# Setting the volume per atom of TiO2 (I4_1/amd) by biaxial strain in the (110) plane

At which biaxial strain in the (110) plane does the volume per atom of TiO2 (I4_1/amd) reach 11.127 Å³, within 0.020 Å³? PBEsol calculations in VASP answer this. Calculations are available only at -3, -2, -1 and 0 %.

Starting at 0 %, the value is 11.347 Å³.

The value so far is too high. Since stretching a crystal usually gives it more volume, the next run uses −1 %, which gives 11.243 Å³.

A straight line through the two latest results meets the target near −2.1 %, so the next run uses −2 % and gives 11.136 Å³.

That result meets the target of 11.127 Å³ within the tolerance. The search stops after three runs.

Each run mentioned above appears in the table below, earliest first.

| strain (%) | volume per atom (Å³) |
|---|---|
| 0 | 11.347 |
| −1 | 11.243 |
| −2 | 11.136 |